The aim of this search is the biaxial strain in the (0001) plane that brings the in-plane stress of Co3CuAg2 (P3m1) to -1.89 GPa within 0.40 GPa. All runs use EAM in LAMMPS. For this question I am limited to the settings -1.6, -0.8, +0.8 and +1.6 %, and I cannot place runs between them.

My first calculation was at -1.6 %. The result is -4.25 GPa.
The value so far was too low. Since more stretching needs more tensile stress, I moved to -0.8 %, on the side this points to, and obtained -2.03 GPa.
This result lies within the tolerance, and I ended the search at this point.